We want to find the strain along [11-20] under uniaxial stress at which the mean nearest-neighbour distance of SiC (wurtzite) comes to 1.889 Å, to within 0.001 Å, using SevenNet-l3i5 calculations in SevenNet. The setup allows runs at -1.5, -1, -0.5 and 0 % only, and nothing in between.

The search begins at 0 %, with a result of 1.892 Å. Our current value was too high. Physics helps here: stretching a crystal usually moves its atoms apart. That fixes the side of the next setting, -0.5 %, and the run there gave 1.889 Å. That result falls inside the tolerance, and the search ends after two runs.